The task is to find the thickness of a film with (001) faces giving TaSi2 (I4/mmm) a mean nearest-neighbour distance of 2.57 Å, to within 0.01 Å. Runs are done with RPBE in VASP 6.6.1. Runs are possible only at 4.1, 8.2, 12.2 and 16.3 Å.

Run 1 at 16.3 Å gives 2.62 Å. Since the first run, at an extreme setting, came out too high, settings on only one side are left. Next: 8.2 Å, giving 2.57 Å. The result meets the target of 2.57 Å within tolerance, and the search is complete.